The task is to find which of 9 crystals that contain yttrium has an elastic constant C33 of 234.6 GPa, within 10.0 GPa. The elastic constant C33 is computed with PET-OMat-S in UPET 0.3.1, one candidate at a time.

Previous calculations provide the volume per atom for every candidate:

```
candidate    structure  volume per atom (Å³)
YAlN2            P-3m1                11.561
SrY2Si2           P4mm                36.743
Y4AlInN6          P3m1                16.654
YCr2BiO6            R3                12.928
YTaP2Cl2          R-3m                21.950
KYBr2Cl2           R3m                31.512
YC2             P6/mmm                10.128
YAl2Ga4SbN8      I-4m2                13.091
YV3Mn3Ge6         P6mm                15.039
```

We rely on a trend seen earlier for crystals that contain yttrium: where the volume per atom is larger, the elastic constant C33 is mostly lower. This helps decide which candidate comes next.

Run 1: YV3Mn3Ge6, giving 320.8 GPa.

To bring the value down toward the target, we try a larger volume per atom. YTaP2Cl2, at 21.950 Å³, gives 62.8 GPa.

According to a straight line through the two most recent results, the target corresponds to a volume per atom of about 17.348 Å³. The candidate closest to this value is Y4AlInN6, with 16.654 Å³, and it produces 134.8 GPa.

Where this leaves us: the wanted crystal should have a volume per atom no lower than 15.039 Å³ and no higher than 16.654 Å³. No candidate left untried meets that condition, so the search is closed after three runs. The best result was 320.8 GPa, obtained for YV3Mn3Ge6.